Search for a target elastic constant C12 among crystals that contain silicon

To find which of 14 crystals that contain silicon reaches an elastic constant C12 of 190.23 GPa to within 9.00 GPa, candidates were calculated in turn using PET-OMAD-S as implemented in UPET 0.3.1.

The volume per atom of each candidate is known from earlier calculations and is listed in the following table.

```
candidate    structure  volume per atom (Å³)
NbSi2           P6_422                 14.40
WSi            WC type                 14.56
Co3PtSi4            R3                 11.44
CoRuSi2         P4/mmm                 11.38
ZnCuAgSiSe4        I-4                 22.11
Si5Ge            I-4m2                 20.41
PtMoSi            I4mm                 14.10
MoSiN2          P4/mmm                  9.56
Ca3SiS           Pm-3m                 27.81
Mg2SiSnN4          I-4                 12.25
TaSi5C6             R3                 10.99
HfTaSi          P4/nmm                 17.45
Ag4HgRh2Si         R3m                 15.63
Si7SnC8          F-43m                 10.99
```

Among crystals that contain silicon, a larger volume per atom has in earlier results mostly gone with a lower elastic constant C12, which served as a guide in choosing the next candidate.

The search begins with MoSiN2, which gives 270.92 GPa.

This is too high, so a crystal with a larger volume per atom is taken next: NbSi2, with a volume per atom of 14.40 Å³. It gives 58.32 GPa.

A straight line through the last two results puts the target at a volume per atom of about 11.40 Å³. Of the remaining candidates, CoRuSi2 comes closest with 11.38 Å³, and it gives 194.84 GPa.

This crystal is therefore the one that was sought, and the search ended there.